**Finding the pressure that gives TiCu (P4/nmm) the wanted lattice parameter c**

This part looks for the pressure that gives TiCu (P4/nmm) a lattice parameter c of 5.851 Å, within 0.005 Å. All runs use PBE in VASP 6.6.1. We can only run the calculation at 0, 2, 4, 6 and 8 GPa.

The starting point is 0 GPa, with a result of 5.926 Å.

So far the result is too high. We know that pressure usually shortens the lattice parameters, and that points the search toward 2 GPa. The run with 2 GPa gave 5.899 Å.

Following a straight line through the last two runs, the target falls at about 5.6 GPa. So the next run is at 6 GPa, the nearest available setting, giving 5.851 Å.

With that, the result is within the tolerance and the search is done.